Problem: 9 films that contain iodine are candidates for a band gap of 2.5 eV, within 0.1 eV. We calculate them one by one with PBE in Quantum ESPRESSO 7.5. Start from mean nearest-neighbour distance, known for each candidate from earlier calculations.

```
candidate	crystal structure	film	mean nearest-neighbour distance (Å)
Cs2PtI3Cl3(11-20)	R3m	12.1 Å	2.760
MgHf2IN3(110)	P4/mmm	4.5 Å	2.223
AlCu2IN2(100)	I-4m2	7.6 Å	2.023
Ca2PI(11-20)	R-3m	12.9 Å	2.909
LaI3(10-11)	P6_3/m	8.0 Å	3.133
Cu2ICl(010)	Pmc2_1	14.0 Å	2.399
PdPtSbI(11-20)	P3m1	4.2 Å	2.670
CsTlICl(110)	P4mm	10.5 Å	3.213
CsTlI2(10-10)	P-3m1	4.5 Å	3.523
```

Earlier results for films that contain iodine show mean nearest-neighbour distance and band gap mostly rising together: a larger mean nearest-neighbour distance, a larger band gap. The next candidate is chosen accordingly. Calculating CsTlICl(110) first yields a band gap of 2.9 eV. Since the value is too high, Ca2PI(11-20) follows, its mean nearest-neighbour distance being smaller at 2.909 Å. It yields 1.5 eV. Linear estimate from the last two results: a mean nearest-neighbour distance of about 3.126 Å. The closest remaining candidate is LaI3(10-11), at 3.133 Å. It gives 2.3 eV. The results so far and the rule guiding the search place the mean nearest-neighbour distance of the wanted crystal between 3.133 Å and 3.213 Å. No untried candidate lies in this range, so the search ends without a match. The closest result was that of LaI3(10-11), at 2.3 eV.